## Shear strain between [001] and [110] needed for GaP (zinc blende) to reach a target band gap

The objective was a band gap of 2.122 eV (tolerance 0.020 eV) for GaP (zinc blende), adjusted through the shear strain between [001] and [110]. Runs were done in VASP with HSE06. Structural relaxation had been done separately, with r2SCAN. Runs were possible only at 0, +1.5, +3 and +4.5 %.

The first run, at 0 %, gave 2.284 eV. The search started from an end setting, where the value was found to be too high. This left settings on one side only. +3 % followed and yielded 2.111 eV. That value lay within the tolerance, and the search was closed. An interpolation between the runs put exactly 2.122 eV at approximately +2.81 %.